We looked for a crystal with a band gap of 1.13 eV, give or take 0.20 eV, among 11 crystals of space group C2/m. Candidates were calculated one by one with r2SCAN+D3(BJ) in VASP 6.6.1. These calculations start from structures that were relaxed with PBE+D3(BJ) beforehand. The table below gives the known mean atomic mass of each candidate.

```
candidate     mean atomic mass (u)
SnSeS                           77
MgCdCl4                         46
Bi2Sb4Te3Se6                   117
MgHgS10                         45
LiBiCl4                         60
Sb4Te4SeS                      111
CdPTe3                         105
AgBiCl4                         76
GaCuBr4                         75
InS                             73
AlCl3                           33
```

Earlier results for crystals of space group C2/m show that those with a higher mean atomic mass mostly have a smaller band gap. This helps decide which candidate to try next.

1. We start with AgBiCl4, which gives 1.97 eV.
2. Too high. We move to a higher mean atomic mass and try SnSeS (77 u), which gives 1.02 eV.

That matches the target of 1.13 eV, so the search ends here.